Which of these 16 lithium vacancies has a defect formation energy of 1.13 eV, within 0.20 eV? To answer that, the candidates were calculated one at a time with PBEsol in VASP 6.6.1.

Here is the outward shift of the neighbours of each candidate, taken from earlier calculations:

```
candidate,crystal structure,defect,mean outward shift of neighbours (Å)
Li2Si,R-3m,"Li vacancy (13-fold site), cell of 23 atoms",-0.042
Li7SbO6,R3,"Li vacancy (site 3 of 3), cell of 27 atoms",0.139
Li3Al2GaO6,C2/m,"Li vacancy (site 1 of 2), cell of 35 atoms",0.051
LiAlBr4,Cmmm,"Li vacancy, cell of 47 atoms",-0.052
LiSrH3,cubic perovskite,"Li vacancy, cell of 39 atoms",0.052
Li,bcc,"Li vacancy, cell of 53 atoms",-0.200
Li8CeO6,R-3,"Li vacancy (3-fold site), cell of 29 atoms",0.186
Li3Sb,P6_3/mmc,"Li vacancy (9-fold site), +2.4% biaxial strain in the (0001) plane, cell of 23 atoms",-0.090
LiHg2Bi,Heusler,"Li vacancy, cell of 31 atoms",-0.025
NaLiTaNbO6,R3,"Li vacancy, cell of 39 atoms",0.091
Li3VCo2O6,C2/m,"Li vacancy (site 2 of 2), cell of 23 atoms",0.041
CaLiP,P-62m,"Li vacancy, cell of 26 atoms",-0.011
LiO,P-62m,"Li vacancy (site 2 of 2), cell of 35 atoms",0.093
LiAlO2,R-3m,"Li vacancy, cell of 27 atoms",0.051
LiIn,CsCl type,"Li vacancy, cell of 31 atoms",-0.137
LiGa2Cd,P2/m,"Li vacancy (site 2 of 2), cell of 23 atoms",-0.064
```

Earlier results for lithium vacancies show that those with a larger outward shift of the neighbours mostly have a higher defect formation energy. That gives a sensible way to choose which candidate to try. Starting with the Li vacancy in Li8CeO6, the calculated defect formation energy is 3.97 eV. Too high, so the next choice is a crystal whose outward shift of the neighbours is smaller. That is the Li vacancy in Li3VCo2O6, at 0.041 Å, and it comes out at 1.97 eV. From a linear estimate based on the last two results, an outward shift of the neighbours of about -0.020 Å is needed. Among the remaining crystals the Li vacancy in LiHg2Bi, at -0.025 Å, is nearest to that. It gives 1.12 eV. This is close enough to the target of 1.13 eV, so the search ends here, after three runs.